## Finding the share of Ge replaced by Si that gives NbCoGe (half-Heusler) the wanted lattice parameter a

Problem: at which share of Ge replaced by Si does the lattice parameter a of NbCoGe (half-Heusler) reach 5.5774 Å, to within 0.0030 Å? We answer this with revTPSS calculations in VASP 6.6.1. Keep in mind that calculations are available only at 0, 25, 50, 75 and 100 %, so the answer has to be one of these settings.

The calculation at 0 % comes out at 5.6295 Å. Result of the first run, at an extreme setting: too high. Settings on one side are therefore excluded, and 50 % is run next. It gives 5.6037 Å. Continuing in the same direction to 100 %, we find 5.5785 Å. This is within the tolerance, so the search stops here.